The search covers 15 crystals of three elements. The target is a maximum zone-centre phonon frequency without LO shift of 702.96 cm⁻¹ with a tolerance of 20.00 cm⁻¹, and each candidate is calculated singly with PET-MAD-S 1.6 in UPET.

Earlier calculations give the bulk modulus of each candidate. The values are listed below.

```
candidate  structure  bulk modulus (GPa)
TaNbC2         P-3m1              239.90
AlGaS3            Cm               77.01
Ta2GeC          R-3m              164.98
Ga7Sb6As         R3m               51.16
Li3Al2Bi2       C2/m               26.85
ScAuSe2         P3m1               29.38
NbAl6W        P4/mmm              135.08
Ti2Si3C5         R3m              186.24
TiNbAl6         C2/m              109.81
Mg4CdS5          R3m               58.32
YSc2F9          Cmmm               88.75
V2GaC           R-3m              149.38
Zn4TeS3         P3m1               65.81
TaW3Si8         C2/m              188.18
ZrNb3N4         R-3m              238.55
```

Among crystals of three elements, the bulk modulus and the maximum zone-centre phonon frequency without LO shift mostly rise together, according to earlier results. The search uses this relation.

First, Zn4TeS3 is examined. Its maximum zone-centre phonon frequency without LO shift is 330.58 cm⁻¹.

Since the result is too low, a candidate with a higher bulk modulus is chosen. TaNbC2 has a bulk modulus of 239.90 GPa and gives 708.19 cm⁻¹.

This crystal meets the target of 702.96 cm⁻¹ within the tolerance. Two runs were needed in total.